# Ni2Cu3 (C2/m): finding the biaxial strain in the (100) plane that gives the wanted volume per atom

This page records a search for the biaxial strain in the (100) plane that brings the volume per atom of Ni2Cu3 (C2/m) to 11.125 Å³ (tolerance 0.010 Å³), using PET-MAD-S 1.6 in UPET 0.3.1. Runs are possible at -0.75, 0, +0.75 and +1.5 % and at no other settings.

The first run, at +0.75 %, gives 11.035 Å³.

The result so far is too low. Since stretching a crystal usually gives it more volume, I moved to +1.5 %, which gives 11.128 Å³.

This lies within the tolerance, which ends the search after two runs.